We ask at which pressure the minimum direct gap of ScAlO3 (R-3c) reaches 3.99 eV, within 0.01 eV. AM05 calculations in VASP 6.6.1 answer this. The structures come from an earlier relaxation with PBEsol. Calculations are available only at 0, 5, 10, 15 and 20 GPa.

The search begins at 10 GPa, with a result of 4.04 eV. Too high so far. With one run, the way is unclear. We test 20 GPa, which gives 4.10 eV.

A linear estimate from the last two runs gives about 1.7 GPa. We run at 0 GPa, the closest setting, and obtain 3.99 eV. The target is reached within the tolerance. In total, three runs were made.